Worked exercise: using PBEsol in VASP 6.6.1, determine the share of Zn replaced by Hg for which the bulk modulus of ZnSe (zinc blende) equals 61.14 GPa to within 0.70 GPa. The settings at which a run can be made are 0, 25, 50, 75 and 100 %, and none besides.

The opening run is made at 0 %, and it returns 65.53 GPa. The opening run, at an extreme setting, gave too high a value. That leaves settings on a single side. Next is 50 %, with a result of 57.37 GPa.

Drawing a straight line through the two most recent results, we expect the target near 27 %. We therefore run at 25 %, the closest setting to hand, and obtain 61.52 GPa. This lies within the tolerance, so we are finished after three runs.